We looked for the pressure at which the Fermi velocity of HgPbTe2 (R-3m) comes to 6.42 ×10⁵ m/s, allowing a tolerance of 0.04 ×10⁵ m/s. Each run used r2SCAN in VASP. Calculations are available only at the following settings: 0, 1, 2 and 3 GPa.

At 0 GPa, the starting point, the result is 6.13 ×10⁵ m/s. The first run sat at one end of the available settings and its value came out too low. That leaves only the settings on one side, so the next run uses 2 GPa, which gives 6.63 ×10⁵ m/s. A straight-line estimate through the last two runs lands at about 1.2 GPa. Since 1 GPa is the nearest available setting, that was run next, giving 6.39 ×10⁵ m/s. The search is finished: the result lies within the tolerance, reached in three runs.